Here the question is which of 8 crystals of three elements reaches a maximum zone-centre phonon frequency without LO shift of 208 cm⁻¹, within 9 cm⁻¹. We answer it by calculating one candidate after another with MACE-MPA-0 in MACE 0.3.16.

Earlier calculations give the bulk modulus of each candidate, as the table below lists.

| candidate | structure | bulk modulus (GPa) |
|---|---|---|
| Na3CuBr4 | P-43m | 17.23 |
| Al2CuRh3 | P4/mmm | 189.51 |
| TlAgTe | P-6m2 | 28.36 |
| BPC2 | P222_1 | 164.01 |
| Al10CoMo | R-3 | 119.35 |
| Zr5Bi3P | P6_3/mcm | 104.58 |
| Al2GaCo3 | P4/mmm | 186.05 |
| NiHgF3 | cubic perovskite | 106.39 |

For crystals of three elements, earlier results link a higher bulk modulus to a higher maximum zone-centre phonon frequency without LO shift in most cases, and the search relies on this link. A calculation for Al2CuRh3, the first candidate, yields 337 cm⁻¹. The value lies above the target, and Al10CoMo, with a lower bulk modulus of 119.35 GPa, comes next. The calculation yields 331 cm⁻¹. Too high, so we pick a crystal with a lower bulk modulus. The choice is TlAgTe, at 28.36 GPa, which gives 138 cm⁻¹. Too low, so we pick a crystal with a higher bulk modulus. The choice is Zr5Bi3P, at 104.58 GPa, which gives 327 cm⁻¹. The search finds no crystal that meets the target. Its rule and the data collected so far limit the bulk modulus of the wanted crystal to the range from 28.36 GPa to 104.58 GPa, but the list of untried candidates contains none in that range. TlAgTe gives the nearest value, 138 cm⁻¹.